## Selecting among crystals that contain scandium by their band gap

This page records a search among 11 crystals that contain scandium for a band gap of 1.51 eV (tolerance 0.10 eV). Each candidate was calculated individually with revPBE as implemented in GPAW. The crystal structures used here had previously been relaxed with PBEsol. The known mean atomic masses of the candidates are as follows.

| candidate | structure | mean atomic mass (u) |
|---|---|---|
| ScIn3 | Cu3Au type | 97.4 |
| ScAl2BN4 | P-42m | 20.7 |
| ScVAs2 | R-3m | 61.4 |
| ScGaP2O8 | P-4 | 25.4 |
| YScInN3 | I4mm | 48.5 |
| LaScFe4 | F-43m | 67.9 |
| ScInN2 | Pmm2 | 46.9 |
| Sc2MnS3 | Immm | 40.2 |
| Sc2AlGaO6 | P-6m2 | 28.3 |
| LaScNb2O8 | I-4 | 41.5 |
| YScInN3 | P3m1 | 48.5 |

Within crystals that contain scandium, the mean atomic mass and the band gap have mostly moved in opposite directions in earlier results, those with a higher mean atomic mass having a smaller band gap. The next candidate is chosen accordingly.

For ScAl2BN4, the first candidate, the calculated band gap is 2.31 eV.

To lower the result, a candidate with a higher mean atomic mass is needed. Sc2AlGaO6, at 28.3 u, gives 3.35 eV.

Contrary to the rule of thumb, the result for Sc2AlGaO6 moved away from the target, so the mean atomic mass is evidently not the only factor. The search continues. The next candidate is YScInN3 (I4mm), selected for its higher mean atomic mass of 48.5 u, since the previous value was too high. Its result is 0.64 eV.

The last two results define a straight line. It reaches the target at a mean atomic mass of about 42.0 u. Among those left, LaScNb2O8 is closest, at 41.5 u, and gives 3.50 eV.

Linear estimate from the last two points: target at a mean atomic mass of about 46.4 u. Closest remaining candidate: ScInN2, at 46.9 u. Result: 1.45 eV.

Since the value is within the tolerance, this crystal is identified as the one sought, and no further candidates need to be examined.